**Tuning the in-plane stress of Cu3Ag3Sn2 (Pm) by biaxial strain in the (001) plane**

This page records a search for the biaxial strain in the (001) plane that brings the in-plane stress of Cu3Ag3Sn2 (Pm) to 4.33 GPa (tolerance 0.40 GPa), using PBEsol as implemented in VASP. Results can be obtained at -3, -1.5, +1.5 and +3 %, but not at intermediate or further settings.

Starting at −1.5 %, the calculation returns −2.36 GPa. The result up to this point is too low. Given that more stretching needs more tensile stress, the setting +1.5 % is taken next, and it gives 2.39 GPa.

From a linear estimate based on the last two runs, about +2.7 % is expected to give the target. The calculation is therefore run at +3 % and returns 4.58 GPa. This agrees with the target of 4.33 GPa within the tolerance, and the search ends after three runs.